### Selection among crystals of the Cu3Au type that contain phosphorus by density

The task is to find which of 12 crystals of the Cu3Au type that contain phosphorus has a density of 6.364 g/cm³, within 0.100 g/cm³. The density is calculated for one candidate at a time with PBE in VASP. The following table lists the mean atomic mass, already known, for each candidate.

<table>
<tr><th>candidate</th><th>mean atomic mass (u)</th></tr>
<tr><td>B3P</td><td>15.9</td></tr>
<tr><td>BiP3</td><td>75.5</td></tr>
<tr><td>GaP3</td><td>40.7</td></tr>
<tr><td>CuP3</td><td>39.1</td></tr>
<tr><td>Si3P</td><td>28.8</td></tr>
<tr><td>PC3</td><td>16.8</td></tr>
<tr><td>Zn3P</td><td>56.8</td></tr>
<tr><td>Sb3P</td><td>99.1</td></tr>
<tr><td>PTe3</td><td>103.4</td></tr>
<tr><td>PbP3</td><td>75.0</td></tr>
<tr><td>AlP3</td><td>30.0</td></tr>
<tr><td>NdP3</td><td>59.3</td></tr>
</table>

Earlier results for crystals of the Cu3Au type that contain phosphorus show that those with a higher mean atomic mass mostly have a higher density. This guides the choice of candidates.

1. The first calculation, for Sb3P, gives 6.742 g/cm³.
2. Since the value exceeds the target, the search moves to a lower mean atomic mass and takes BiP3 (75.5 u). Its result is 6.460 g/cm³.

With this result the target of 6.364 g/cm³ is met within the tolerance, and the search among the crystals ends here.